At which biaxial strain in the (0001) plane does GaAlN2 (P3m1) reach a minimum direct gap of 2.435 eV, to within 0.020 eV? This is settled by PBEsol calculations run in VASP 6.6.1. Of all possible settings, only -3, -1.5, 0, +1.5 and +3 % can be used in a run.

At 0 %, the first calculation returns 2.839 eV.

The value lies above the target. Since one run cannot tell which direction helps, a second is made at -1.5 %, with 2.897 eV.

Since the value moved the wrong way, +1.5 %, on the other side, is tried next and gives 2.682 eV.

Right direction, too short a step. Moving on to +3 % gives 2.421 eV.

This meets the tolerance. Search finished.